## The band gap of crystals that contain fluorine: a search for a wanted value

Using GPAW 26.7.0 with HSE06@PBE, we calculate the band gap of 13 crystals that contain fluorine one at a time, until one reaches 6.5 eV within 0.2 eV. Before these calculations, the structures were relaxed with a different method, PBE. For every candidate the mean atomic mass is known in advance, as listed below.

```
candidate	mean atomic mass (u)
CaLiInF6 (P-31c)	30.6
SrCaF4 (P4/mmm)	33.9
InHF2 (P4/mmm)	38.5
NaLi2Ag2F5 (Imm2)	34.8
MgF2 (fluorite)	20.8
H4NF (P6_3mc)	6.2
BaPbCl2F2 (R-3m)	75.6
Rb2SnF6 (P-3)	44.8
BeF2 (fluorite)	15.7
CaZnF4 (I4_1/amd)	30.2
KNaBr2F8 (I422)	31.2
SnClF (P4/nmm)	57.7
BaZnPF (P4/nmm)	63.2
```

In earlier results for crystals that contain fluorine, crystals whose mean atomic mass is higher mostly have a band gap that is smaller. This gives us a reasonable order in which to try the candidates.

The first candidate is BaPbCl2F2, and its band gap comes out as 5.2 eV. The result is below the target. We therefore choose a candidate with a lower mean atomic mass, namely BaZnPF at 63.2 u, and obtain 1.2 eV. This result for BaZnPF lies further from the target, which the rule of thumb did not predict. So the mean atomic mass is only part of the picture, and we carry on. Since the value is too low, the next candidate should have a lower mean atomic mass. We take CaZnF4, with 30.2 u, which gives 6.6 eV. This crystal is the one we were looking for, so the search ends here.